At which biaxial strain in the (100) plane does the volume per atom of Sr3ZrHfTiO9 (Amm2) come to 12.93 Å³, within 0.03 Å³? This is determined with PET-OMAD-S in UPET 0.3.1. Calculations are available for -1.5, -0.75, 0, +0.75 and +1.5 % only.

A first run at 0 % gives 13.22 Å³. The result is too high, and stretching a crystal usually gives it more volume. The next setting is therefore −1.5 %, for which 12.94 Å³ is obtained. The target is thus met within the tolerance after two runs.